Among 12 crystals that contain germanium, the one sought has a mean nearest-neighbour distance of 2.5360 Å, allowing 0.0400 Å. Its mean nearest-neighbour distance is obtained candidate by candidate with PBE in SIESTA 5.4.2.

The mean atomic mass of each candidate is already known:

```
candidate     structure  mean atomic mass (u)
W2MoSi5Ge          I4mm                  75.2
Si3Ge8Pb3            Cm                  91.9
GePb7             P-43m                 190.4
Mo3Si5Ge             Cm                  55.7
Li2Ge2O5           Ccc2                  26.6
GeTe                R3m                 100.1
PtIrGe2          Pmc2_1                 133.1
Sc2GeTe3Se         Imm2                  89.2
Ti3WSi2Ge2         Pmm2                  66.1
Ni3Si4Ge             R3                  45.1
Mg4SiGe2SnN8         P1                  31.3
LiAgGeO3           Pmm2                  39.2
```

Among crystals that contain germanium, a higher mean atomic mass has mostly gone with a larger mean nearest-neighbour distance in earlier results, and the search uses this to choose. Starting with Mg4SiGe2SnN8 gives 1.9203 Å. The value is below the target. A candidate with a higher mean atomic mass, Si3Ge8Pb3 at 91.9 u, gives 2.5355 Å. With this result, the crystal sought has been found, and the search stops after two runs.